**Finding the biaxial strain in the (001) plane that gives GaAs (zinc blende) a chosen mean nearest-neighbour distance**

Using Tersoff in LAMMPS, we look for the biaxial strain in the (001) plane that brings the mean nearest-neighbour distance of GaAs (zinc blende) to 2.464 Å, within 0.002 Å. Here the calculation accepts only a few settings, namely -1.2, 0, +1.2 and +2.4 %.

At 0 %, our first run yields 2.448 Å. So far the result is too low. We know that stretching a crystal usually moves its atoms apart. This points us to +1.2 %, and the run there gives 2.460 Å. That brings us closer without reaching the target. We go further, to +2.4 %, which gives 2.472 Å. We find no setting within the tolerance. The results for +1.2 % and +2.4 % enclose the target, 2.464 Å, and +1.2 % lies closest at 2.460 Å. Drawing a straight line between the two, we estimate the target at about +1.6 %.